The aim of this search is the biaxial strain in the (0001) plane that brings the minimum direct gap of CaMg2Sb2 (P-3m1) to 0.84 eV within 0.03 eV. All runs use LDA in CP2K. For the structures I used geometries previously relaxed with PBEsol. I have set up calculations at 0, +1, +2 and +3 % only. Settings between these values are not possible.

At 0 % I get 1.27 eV. Since the first value, taken at one end of the available settings, was too high, the remaining candidates all lie on a single side. Next comes +1 %, and it gives 1.06 eV. On a linear estimate through the last two runs, the target lies at about +2.0 %. I used +2 %, the nearest available, and obtained 0.86 eV. This meets the target within the tolerance, so I concluded the search after three runs.